Here the pressure is varied until the calculated mean nearest-neighbour distance of Sr2ZrO4 (I4/mmm) lies within 0.003 Å of 2.164 Å. All runs use PBE in CP2K. The available settings are 0, 4, 8 and 12 GPa, and runs at any other setting are not possible.

At 0 GPa, the starting point, the result is 2.186 Å.

The latest result is too high. The next setting is taken from the side indicated by the fact that pressure usually brings the atoms closer together, so the search proceeds to 4 GPa, where the value is 2.164 Å.

This meets the target within the allowed tolerance, and the search ends with two runs in total.